The maximum zone-centre phonon frequency without LO shift of Mg2ZnPd (P4/mmm) should come to 300.38 cm⁻¹, within 0.40 cm⁻¹. I searched for the strain along [001] under uniaxial stress that does this, using PBEsol in VASP 6.6.1. The calculations can only be done at -0.5, 0, +0.5 and +1 %, so those are the values to pick from.

I started at 0 %. That gave 297.26 cm⁻¹. That is too low. One run doesn't tell which way to go, so I ran a second one at -0.5 %. It gave 300.17 cm⁻¹. This lies within the tolerance of the target. The search took two runs.